I want to know at what biaxial strain in the (0001) plane the mean nearest-neighbour distance of Ru (hcp) comes to 2.683 Å, within 0.002 Å, and I determine this from CHGNet 0.3.0 calculations run in the chgnet package. I can run the calculation at -1, 0, +1 and +2 % and at no other setting.

A first calculation at 0 % yields 2.670 Å. This is below the target, but one run alone does not show the trend. The second run, at -1 %, gives 2.682 Å. That meets the target within tolerance. I ended the search after two runs.